**A target heat capacity at 300 K among crystals of three elements**

Out of 10 crystals of three elements, we want the one with a heat capacity at 300 K of 23.8 J/(K·mol of atoms), within 0.2 J/(K·mol of atoms). Candidates are calculated in turn with PBEsol, using VASP. We already have the volume per atom for all candidates from earlier calculations. Here they are.

```json
[
  {"candidate": "Al2BP3", "structure": "P3m1", "volume per atom (Å³)": 17.5},
  {"candidate": "YTlSe2", "structure": "R-3m", "volume per atom (Å³)": 27.8},
  {"candidate": "Al2CuRu", "structure": "P4/mmm", "volume per atom (Å³)": 13.1},
  {"candidate": "Cu2HgI4", "structure": "P-42m", "volume per atom (Å³)": 32.1},
  {"candidate": "TiVC2", "structure": "P4/mmm", "volume per atom (Å³)": 9.3},
  {"candidate": "PdSbS", "structure": "P2_13", "volume per atom (Å³)": 19.5},
  {"candidate": "YOF", "structure": "R-3m", "volume per atom (Å³)": 12.9},
  {"candidate": "NbAlRu2", "structure": "P4/mmm", "volume per atom (Å³)": 14.3},
  {"candidate": "Sr2IN", "structure": "R-3m", "volume per atom (Å³)": 26.2},
  {"candidate": "Cs2HF", "structure": "P4/mmm", "volume per atom (Å³)": 27.9}
]
```

For crystals of three elements, earlier results point to a pattern: when the volume per atom is larger, the heat capacity at 300 K is mostly higher as well. We choose candidates with that in mind.

Starting with Sr2IN, we get 24.1 J/(K·mol of atoms).

Too high. We move to a smaller volume per atom and take PdSbS, with 19.5 Å³, which gives 23.9 J/(K·mol of atoms).

That matches the target 23.8 J/(K·mol of atoms) within the tolerance, so this is the crystal we wanted.